At which strain along [110] under uniaxial stress does the density of ZrAg (P4/nmm) reach 8.716 g/cm³? We allow a tolerance of 0.007 g/cm³ and find the answer with LDA calculations in SIESTA 5.4.2. Before we look for an answer, keep in mind that calculations can only be run at a fixed set of settings, namely 0, +1.2, +2.4 and +3.6 %.

We begin at 0 %. This first run gives 8.755 g/cm³. At this point the result is too high. Here a basic fact helps us: stretching a crystal usually lowers its density. Following it, we choose +2.4 % for the next run and obtain 8.670 g/cm³. A linear estimate from the last two runs puts the target at about +1.1 %. The nearest setting we can use is +1.2 %, which gives 8.714 g/cm³. This is close enough to the target of 8.716 g/cm³, so the search ends after three runs.